To locate the biaxial strain in the (100) plane at which FeAsS (P2_1/c) attains an in-plane stress of -4.1 GPa within 0.9 GPa, we performed PBEsol calculations in GPAW 26.7.0 at several settings. Only the settings -2, -1, +1 and +2 % are admissible in the runs, which means that the search proceeds over these values alone.

We begin at -2 %, where the calculation yields -9.6 GPa. As the current result is too low and more stretching needs more tensile stress, the search continues on the side this indicates, with +1 %. That run gives 4.1 GPa. A linear estimate based on the two latest runs puts the target near -0.8 %. Running at -1 %, the nearest available setting, we obtain -4.6 GPa. Since this falls inside the tolerance, the search ends, after three runs in total.